Which of 15 films that contain selenium has a minimum direct gap of 2.81 eV, within 0.07 eV? To answer this, the minimum direct gap is calculated for one candidate at a time with PBEsol in VASP. For each candidate, the mean nearest-neighbour distance is known from earlier calculations and is given here.

| candidate | crystal structure | film | mean nearest-neighbour distance (Å) |
|---|---|---|---|
| Zn5Te2Se3(100) | Imm2 | 4.1 Å | 2.4120 |
| Zn3TeSe2(110) | – | 12 Å, Te at the surface | 2.4318 |
| Sb2Te2Se(010) | C2/m | 4.2 Å | 2.6614 |
| Ti4SeO7(100) | – | 12 Å, Se at the surface | 1.8820 |
| Cd4Te2SeS(010) | Cm | 6.6 Å | 2.5906 |
| Cd5Se2S3(010) | Cm | 6.3 Å | 2.5030 |
| ZrSeO(100) | P4/nmm | 9.1 Å | 2.3395 |
| Zn4SeS3(010) | Cm | 5.8 Å | 2.2830 |
| ZnCdTeSe(11-20) | R3m | 6.4 Å | 2.4991 |
| NaBiSeS(11-20) | R3m | 4.1 Å | 2.6025 |
| SnPbSeS(11-20) | P3m1 | 8.2 Å | 2.7158 |
| BeSe(110) | zinc blende | 9.1 Å | 2.1830 |
| InTlSe2(101) | I4/mcm | 10.4 Å | 2.6973 |
| Pb3Te2Se(10-10) | P-3m1 | 7.8 Å | 2.9598 |
| MgCdSeS(11-20) | P3m1 | 10.4 Å | 2.4763 |

Guided by earlier results for films that contain selenium, in which a larger mean nearest-neighbour distance mostly came with a smaller minimum direct gap, the search picks its candidates accordingly. First in line is InTlSe2(101). Its calculated minimum direct gap is 1.28 eV. This is too low, so a crystal with a smaller mean nearest-neighbour distance comes next: Zn4SeS3(010), whose mean nearest-neighbour distance is 2.2830 Å. It gives 2.65 eV. According to a linear estimate from the last two results, the target corresponds to a mean nearest-neighbour distance of about 2.2346 Å. The nearest remaining candidate is BeSe(110), at 2.1830 Å, which yields 2.82 eV. With this value inside the tolerance, the search is complete after three runs.